PET-MAD-S 1.6 calculations in UPET locate the biaxial strain in the (001) plane that gives Si (diamond) a strain normal to the plane of 1.71 %, within 0.20 %. The available runs cover -2, -1, +1 and +2 % and no settings in between.

The first run, at +2 %, gives -1.66 %. The current result is too low, and a crystal that is stretched in a plane usually gets thinner across it. The search therefore tries -1 % next and obtains 0.87 %.

A straight line through the last two runs reaches the target at about -2.0 %. The nearest available setting is -2 %, which gives 1.72 %. That meets the target of 1.71 % within the tolerance, and the search stops.